**Worked example: tuning the mean nearest-neighbour distance of Hg5TeS4 (I-4m2) through the biaxial strain in the (100) plane**

Using MACE and MACE-MPA-0, we search for the biaxial strain in the (100) plane at which Hg5TeS4 (I-4m2) reaches a mean nearest-neighbour distance of 2.647 Å within 0.001 Å. Calculations are available only at the following settings: 0, +1, +2 and +3 %.

Starting at +3 %, the calculation yields 2.662 Å. The value so far is too high. Because stretching a crystal usually moves its atoms apart, the next setting should lie on the side this indicates, so we try +2 %. It gives 2.655 Å. The linear estimate from the last two runs is about +0.9 %. Taking the nearest setting, +1 %, we find 2.647 Å. Here the result meets the target within the tolerance, and the search is complete after three runs.